We determine at what pressure the density of ZnPbTe2 (P-6m2) comes to 6.30 g/cm³ within a tolerance of 0.02 g/cm³. The calculations are carried out with PET-OMat-S+D3(BJ) in UPET. The setup permits computations at 0, 0.5, 1, 1.5 and 2 GPa, and no further settings are included in the series.

We begin at 2 GPa, where the calculation yields 6.63 g/cm³. As the current result is too high and pressure raises the density, the search continues on the side this indicates, with 1.5 GPa. That run gives 6.53 g/cm³.

The linear estimate from the last two runs places the target at roughly 0.35 GPa, so the next run is made at 0.5 GPa, the nearest setting available. It gives 6.29 g/cm³. This lies within the tolerance around the target of 6.30 g/cm³, so the search ends here after three runs.